## Setting the minimum direct gap of MgO (rock salt) by varying the thickness of a film with (110) faces

Sought: the thickness of a film with (110) faces that brings the minimum direct gap of MgO (rock salt) to 2.21 eV, within 0.01 eV. Each run uses LDA in SIESTA. Runs are restricted to 4.5, 9, 13.5 and 18 Å, and the search is confined to these settings.

The search begins at 18 Å, with a result of 2.24 eV. The opening run, at the extreme setting, gave a value above the target. That leaves settings on a single side, and 9 Å came next, with a result of 2.12 eV. With the target between the results at 9 Å and 18 Å, the run at 13.5 Å follows and gives 2.21 eV. Since the result is within the tolerance, the search ends.